We want to know the strain along [001] under uniaxial stress for which the volume per atom of ZnCd3Se4 (P2_1) comes to 26.67 Å³ within 0.01 Å³. Calculations with PBEsol, carried out in VASP, will tell us. You are limited to the settings 0, +0.5, +1 and +1.5 %, and no runs can be made at values in between.

As a starting point we take 0 %, and the result is 26.64 Å³. Since the value is too low and stretching a crystal usually gives it more volume, there is no need to test settings on the other side. The next run, at +1 %, produces 26.72 Å³.

The linear estimate based on the last two runs is about +0.38 %. Since +0.5 % is the nearest setting we have, we run there and find 26.68 Å³. This result is within the tolerance, which completes the search.